### Finding the right strain along [100] under uniaxial stress for a chosen band gap in NaLuC4 (Cm)

The aim is to find the strain along [100] under uniaxial stress that gives NaLuC4 (Cm) a band gap of 2.461 eV, within 0.010 eV. This is worked out with a series of calculations using PBE in CP2K. Runs are possible at -2, -1, 0, +1 and +2 %, and at no other settings.

To begin with, a run at 0 % gives 2.375 eV.

That is too low, and a single run does not show which way to go, so the next run is at -1 %. It gives 2.331 eV.

The last two runs, joined by a straight line, reach the target at roughly +2.0 %. So the next run is at +2 %, the nearest setting available, giving 2.510 eV.

On a straight line through the last two points, the target sits at about +1.2 %. The closest setting available is +1 %, with a result of 2.461 eV.

That is close enough, and the search ends.